BaMoO3 (cubic perovskite): finding the pressure that gives a chosen volume per atom

At what pressure does the volume per atom of BaMoO3 (cubic perovskite) reach 13.2 Å³, within 0.1 Å³? Calculations with PW91+U in VASP 6.6.1 answer this question. Only the settings 0, 5, 10, 15 and 20 GPa can be computed.

A first calculation at 0 GPa gives 13.5 Å³.

At this stage the value is too high. Because pressure lowers the volume per atom, the search moves to 5 GPa. The result is 13.2 Å³. This value is close enough to the target of 13.2 Å³. No further run is needed.